We search 13 crystals of space group Pm that contain oxygen for one whose density equals 7.62 g/cm³ within 0.10 g/cm³. Each candidate in turn gets a calculation with PET-OMat-S+D3(BJ) in UPET 0.3.1.

We start from the mean atomic mass of each candidate, which the table gives:

```
candidate,mean atomic mass (u)
TaNbAs2O10,41.69
TaNbP2O10,35.41
BaTi2PbO6,53.63
Ta3SbO10,58.90
MgZn3O4,35.56
TaNb2VO10,41.26
MgZnBi4O12,62.09
Ta3VO10,53.84
ZnCdBi4O12,66.98
TaNbO5,50.55
TaNbSb2O10,48.38
CrMoSO5,32.50
NbVO5,31.98
```

Earlier results for crystals of space group Pm that contain oxygen guide the search. In these crystals, the density is mostly higher when the mean atomic mass is higher.

The first candidate, TaNbSb2O10, gives 5.75 g/cm³.

This is too low, so the next candidate has a higher mean atomic mass: MgZnBi4O12, with 62.09 u. It gives 7.56 g/cm³.

That matches the target of 7.62 g/cm³, and the search stops after two runs.